We want to find the share of Ge replaced by Si at which LiFe3Co3Ge4 (R3m) has a lattice parameter c of 18.7223 Å, give or take 0.0300 Å. To find it, we run PET-OMat-S calculations in UPET 0.3.1. The available settings are limited to 0, 25, 50, 75 and 100 %.

The first run, at 100 %, gives 18.5575 Å.
The value from the first run, made at one end of the range of settings, is too low. The remaining candidates all lie on one side of it. Taking 50 % next, we get 18.8170 Å.
A linear estimate from the last two runs points to about 68 %. The nearest setting we can use is 75 %, and it gives 18.7298 Å.
That is within the tolerance, so the search ends here.